# Finding the crystal among crystals of space group P6_3/mmc with the wanted volume per atom

Which of these 12 crystals of space group P6_3/mmc has a volume per atom of 20.69 Å³, within 0.50 Å³? We calculate the volume per atom one candidate at a time with PET-OMAD-S in UPET 0.3.1. Here is the mean atomic mass of each candidate, which we already know:

```
candidate  mean atomic mass (u)
Mg2PtPb                  112.72
LuGaO3                    58.54
MoP2                      52.63
MgZn                      44.84
GaN                       41.87
YTlS2                     89.35
ScInO3                    41.55
NaAuSe                    99.64
GaC                       40.87
TiGe                      60.25
LiBC                       9.92
AgSiB                     48.92
```

Previous calculations on crystals of space group P6_3/mmc show a pattern: where the mean atomic mass is higher, the volume per atom is mostly larger as well. This steers our choice.

Starting with LiBC, we get a volume per atom of 7.48 Å³. Too low. Going to a higher mean atomic mass, we tried YTlS2 (89.35 u) and got 24.98 Å³. A straight line through the last two results puts the target at a mean atomic mass of about 69.88 u. Of the candidates left, TiGe comes closest, with 60.25 u, and it gives 20.93 Å³. This is the one we were looking for, found after three runs.